The question is which share of Cd replaced by Hg brings the volume per atom of Cd3TeSeS (Imm2) to 30.348 Å³, within 0.030 Å³. Calculations with r2SCAN in VASP answer it. The available settings are 0, 33.3, 66.7, 83.3 and 100 %. No others can be run.

Run one is at 66.7 %. It gives 30.057 Å³. The value falls short of the target. One run cannot show which way to go. A second run at 0 % gives 29.660 Å³.

The last step went the wrong way. The next run is at 83.3 %, on the other side. It gives 30.197 Å³. The result moved toward the target but did not reach it. A further step, to 100 %, gives 30.333 Å³. This meets the target of 30.348 Å³ within the tolerance. The search stops after four runs.